Among 9 crystals of space group I2_12_12_1, we look for one whose density is 5.945 g/cm³, allowing 0.100 g/cm³. Each candidate's density is calculated in turn using PET-OMat-S in UPET.

For each candidate, the mean atomic mass is known in advance, as the following table shows.

```
candidate	mean atomic mass (u)
MgSiAsP	40
MgPbAsP	84
ZnCd2Se3	88
MgGeAsP	51
SiGe2SnC4	43
SiGe	50
ZnSnTeC	81
MgSnAsP	62
Zn2CdSe3	80
```

Since earlier results for crystals of space group I2_12_12_1 show that a higher mean atomic mass mostly comes with a higher density, we choose the next candidate with this in mind.

The first candidate is MgGeAsP, whose density comes out at 3.508 g/cm³. That is too low, so the next candidate should have a higher mean atomic mass: ZnCd2Se3, with 88 u, which gives 5.916 g/cm³. This crystal satisfies the target of 5.945 g/cm³, which ends the search.